### Matching a target maximum zone-centre phonon frequency without LO shift among crystals of space group C2/m

To find which of 14 crystals of space group C2/m came to a maximum zone-centre phonon frequency without LO shift of 201.60 cm⁻¹, within 20.00 cm⁻¹, candidates were calculated singly in UPET 0.3.1 with PET-OMAD-S. Values of mean nearest-neighbour distance from earlier calculations were available for all candidates and are given below.

| candidate | mean nearest-neighbour distance (Å) |
|---|---|
| Ta2Nb4C3 | 2.18 |
| Pb6Te2SeS3 | 3.00 |
| Ta5NbC6 | 2.21 |
| Hf2Nb5N7 | 2.18 |
| W2Mo5 | 2.71 |
| Ta6SiC5 | 2.20 |
| Na2Ag3Cl5 | 2.73 |
| CoHgPd2O4 | 1.94 |
| Hf8C3N3 | 2.23 |
| Ge8TeSe7 | 2.78 |
| Ag2SbPS4 | 2.58 |
| Hf5Nb2N7 | 2.20 |
| Hf4InAg | 3.01 |
| TaAl6W | 2.68 |

Earlier results for crystals of space group C2/m showed that those with a larger mean nearest-neighbour distance mostly had a lower maximum zone-centre phonon frequency without LO shift, and this guided the choice of candidates. For the first candidate, Ta2Nb4C3, the result was 661.57 cm⁻¹. Since the value exceeded the target, the next candidate was Ge8TeSe7, with a larger mean nearest-neighbour distance of 2.78 Å. Its result was 177.79 cm⁻¹. The straight line through the last two points reached the target at a mean nearest-neighbour distance near 2.75 Å. The next candidate was therefore Na2Ag3Cl5, whose mean nearest-neighbour distance is 2.73 Å. It gave 198.80 cm⁻¹. The search ended here, since this was the crystal that had been sought.